Share of Si replaced by Ga as a control parameter for the lattice parameter c of Si2GeC (Cm)

This section describes a search for the share of Si replaced by Ga that brings the lattice parameter c of Si2GeC (Cm) to 8.4944 Å, with a tolerance of 0.0200 Å. All runs use PBEsol in VASP. Only the settings 0, 5.56, 8.33 and 16.67 % are available for runs.

Starting at 5.56 %, the first result is 8.5486 Å. As the value exceeds the target and the direction of change is not yet known, a further run at 16.67 % is carried out. It yields 8.7418 Å. The last two runs are joined by a straight line, which meets the target at roughly 2.4 %. A run at 0 %, the nearest available setting, yields 8.4649 Å. The search is closed without a setting that meets the tolerance. For 0 % and 5.56 %, neighbouring settings, the results enclose the target of 8.4944 Å, but both miss it by more than allowed. 0 % gives the closer result, 8.4649 Å. From a linear fit through the two results, about 2.0 % is estimated for the target.